At which thickness of a film with (001) faces does the ionisation energy of BaO2 (I4/mmm) reach 4.370 eV, within 0.004 eV? Calculations with PBE in Quantum ESPRESSO 7.5 answer this. Calculations are available only at the following settings: 3.5, 6.9, 10.4 and 13.8 Å.

The search begins at 3.5 Å, where the result is 4.222 eV.

Since the first run already sat at one end of the range of settings and its value was too low, the remaining candidates all lie on one side of it. Of these, 6.9 Å comes next, and it gives 4.367 eV. This lies close enough to the target, and we stop here.